## Determination of the pressure at which CoRh (P4/mmm) attains a prescribed lattice parameter c

For CoRh (P4/mmm), the pressure is sought at which the lattice parameter c amounts to 10.660 Å, with a tolerance of 0.010 Å. Calculations with RPBE in VASP serve to find it. The settings open to calculation are restricted to 0, 3, 6 and 12 GPa.

The first run, at 0 GPa, gives 10.777 Å.

The value obtained so far is too high. Since pressure usually shortens the lattice parameters, the next run is made at 6 GPa, which gives 10.664 Å. The tolerance is thereby met, and no further runs are needed.